Question: at which biaxial strain in the (001) plane does the mean nearest-neighbour distance of MgZn2O3 (I-4m2) reach 1.9701 Å, within 0.0008 Å? Answered with PBEsol calculations in the unnamed code. The available settings are -2.4, -1.2, 0, +1.2 and +2.4 %, and no runs can be made at other values.

First run at +2.4 %: 1.9780 Å.

The last result is too high, and stretching a crystal usually moves its atoms apart. The next run therefore uses 0 % and gives 1.9700 Å.

This meets the target within the tolerance, and no further runs are needed.